The question was which of 15 crystals of space group R3m has a minimum optical phonon frequency of 73.20 cm⁻¹, within 5.00 cm⁻¹. The minimum optical phonon frequency was calculated with PET-OMat-S in UPET, for one candidate at a time.

From earlier calculations, the following values of volume per atom are available for the candidates:

| candidate | volume per atom (Å³) |
|---|---|
| Ga3In2As5 | 26.16 |
| Zn2AuPdGe2 | 18.70 |
| AlCdSbSe | 29.92 |
| Mg2Zn2TeSe3 | 26.93 |
| Ga4InSb3N2 | 23.12 |
| ZrNbSiB | 15.72 |
| Ti2AlPt2P | 17.47 |
| TiTaSiC | 13.60 |
| Si8GeC | 18.63 |
| Zr2Ti5C3N4 | 10.65 |
| Al2Ga2InP5 | 21.92 |
| GaIn3N4 | 15.02 |
| BSbN2 | 10.75 |
| Al7As5P2 | 22.75 |
| Co2Pt2SnSb | 19.00 |

The candidates were chosen with the help of earlier results for crystals of space group R3m, in which a larger volume per atom mostly goes together with a lower minimum optical phonon frequency. A value of 19.95 cm⁻¹ was obtained for Ga4InSb3N2, the first candidate. To bring the result up, Ti2AlPt2P was taken next, as its volume per atom of 17.47 Å³ is smaller. It gave 76.50 cm⁻¹. With this value the target of 73.20 cm⁻¹ is reached within the tolerance, and this crystal was taken as the answer after two runs.